Which of 9 crystals that contain gallium has an elastic constant C13 of 119.9 GPa, to within 3.0 GPa? The elastic constant C13 is obtained candidate by candidate from PBEsol calculations in the unnamed plane-wave code. From earlier calculations, the candidates have the following values of formation energy.

```
candidate   structure  formation energy (eV/atom)
GaIn3As2N2      P-4m2                      0.0639
Ga2CuPS2        I-4m2                     −0.5339
Al2Ga3InN6       P31m                     −0.7752
ScAlGa2O6          R3                     −2.6102
Ga4SbAsP2         R3m                     −0.2580
GaInO3            R-3                     −1.7560
Ga6AsPN4         P3m1                     −0.2507
GaAl3As4         P3m1                     −0.3995
Al2GaAs2P        P3m1                     −0.4360
```

For crystals that contain gallium, previous results show a lower elastic constant C13 in most cases where the formation energy is higher. This relation directs the search. Calculated first, Al2GaAs2P has an elastic constant C13 of 38.9 GPa. The value lies below the target. The search therefore moves to ScAlGa2O6, with a lower formation energy of −2.6102 eV/atom, and obtains 121.8 GPa. The result matches the target of 119.9 GPa within the tolerance, so this is the crystal that was looked for.